Using the unnamed code with PBE, several runs were made to find the biaxial strain in the (001) plane at which TaW2 (Fmmm) has an in-plane stress of 4.03 GPa, allowing a difference of 1.00 GPa. Calculations can only be carried out at the following settings: -2.4, -1.2, +1.2 and +2.4 %.

The value at −1.2 %, the first setting tried, is −5.25 GPa. The current result is too low. From physics it is known that more stretching needs more tensile stress. Following this, the next run used +1.2 % and gave 4.53 GPa. Since this lies within the tolerance, no further runs are needed. If the runs are interpolated, the setting for exactly 4.03 GPa comes out as about +1.08 %.